# Finding the share of Ga replaced by Al that gives GaInN2 (Pm) a chosen density

Goal: a density of 5.986 g/cm³ for GaInN2 (Pm), within 0.050 g/cm³, by choosing the share of Ga replaced by Al. Method: SevenNet-0, run in SevenNet. Runs are available only at 0, 25, 50, 75 and 100 %.

We begin at 25 %. The result is 6.127 g/cm³.

The value lies above the target. One point does not fix the direction. So we try 50 % next, which gives 5.868 g/cm³. No available setting meets the target of 5.986 g/cm³. The neighbours 25 % and 50 % bracket it. Both results miss by more than the tolerance. The nearer one is 50 %, at 5.868 g/cm³. Between the two, a straight line crosses the target near 39 %.